Calculations with PBEsol, run in VASP, are used to find the strain along [110] under uniaxial stress at which SiO2 (P2_13) has a minimum direct gap of 5.679 eV to within 0.003 eV. The available settings are limited to -2.4, -1.2, 0, +1.2 and +2.4 %.

Starting at 0 % gives 5.673 eV. This is too low, and one run does not show which way to move, so a second run is made at +1.2 %. It gives 5.629 eV. Since the step went the wrong way, −2.4 % is tried next. It gives 5.706 eV. A linear estimate from the last two runs puts the target near −1.1 %. The closest setting available, −1.2 %, gives 5.689 eV. Neither −1.2 % nor 0 %, adjacent among the available settings, lands within the tolerance of the target value, though 5.679 eV lies between their results. Closest: 0 %, giving 5.673 eV. Interpolating linearly gives roughly −0.5 %.